Uniaxial stress of WMo3 (P2/m) as a function of strain along [001] under uniaxial stress

Calculations with PBEsol, carried out in VASP, are used to find the strain along [001] under uniaxial stress that brings the uniaxial stress of WMo3 (P2/m) to 4.416 GPa, within 0.900 GPa. Runs exist for -2.4, -1.2, +1.2 and +2.4 % only.

At -2.4 %, the starting point, the result is -9.446 GPa. It is known that more stretching needs more tensile stress. With the current value too low, the next run uses +1.2 % and yields 4.128 GPa. That result meets the target of 4.416 GPa within the tolerance, so no further runs are needed.